Which of 12 crystals that contain lanthanum has a formation energy of −2.713 eV/atom, within 0.100 eV/atom? Candidates are calculated one by one, using PBEsol in SIESTA 5.4.2. The volume per atom of each candidate is known from earlier calculations and is listed below.

```
candidate    structure  volume per atom (Å³)
LaAlPbO4          I4mm                12.892
Li3La           P4/mmm                26.165
La2O3             R-3c                17.161
LaNi2As2        I4/mmm                16.975
Ba2LaCu3O7        Pmmm                13.612
La2As           I4/mmm                28.239
LaAlO3            Imma                10.857
LaIn3       Cu3Au type                26.157
La4B2N3O2           Cm                14.483
LaAl2SbO6           R3                10.888
LaTiO3            P3m1                12.908
LaGe3       Cu3Au type                21.235
```

Earlier results for crystals that contain lanthanum show that those with a larger volume per atom mostly have a higher formation energy. This guides the choice of candidates. We began with LaAl2SbO6, which gives −2.818 eV/atom. Next comes LaAlPbO4, chosen for its larger volume per atom of 12.892 Å³ because the last result was too low, and it yields −2.738 eV/atom. That identifies the crystal sought. The search is complete after two runs.